We search 9 crystals that contain zirconium for one with a formation energy of −0.599 eV/atom, within 0.100 eV/atom. One candidate at a time is calculated with PBE in CP2K 2026.2. The table below lists the volume per atom for each candidate. These values come from earlier calculations.

| candidate | volume per atom (Å³) |
|---|---|
| ZrTiSi2 (Pmmm) | 16.397 |
| CaZr2ZnO6 (P4/mmm) | 14.161 |
| Ba3ZrTi2O9 (P4/mmm) | 13.951 |
| ZrSO (half-Heusler) | 16.153 |
| ZrSiO4 (P4/mmm) | 9.851 |
| ScZrH4 (R-3m) | 9.058 |
| ZrMoSnC (Pmm2) | 19.756 |
| Zr2V2WMo (C2/m) | 17.660 |
| ZrSeSN2 (I-4m2) | 16.371 |

Among crystals that contain zirconium, a larger volume per atom mostly goes with a higher formation energy, as earlier results show. We use this to choose among the candidates. The first calculation is for ZrSO and gives −1.835 eV/atom. The value is short of the target, so a crystal with a larger volume per atom comes next. For Zr2V2WMo, with 17.660 Å³, the result is −0.095 eV/atom. From the last two results, a straight line points to a volume per atom near 17.223 Å³. ZrTiSi2 is nearest among those left, with 16.397 Å³, and gives −0.527 eV/atom. The result lies within the tolerance around the target, which makes this crystal the answer to the search.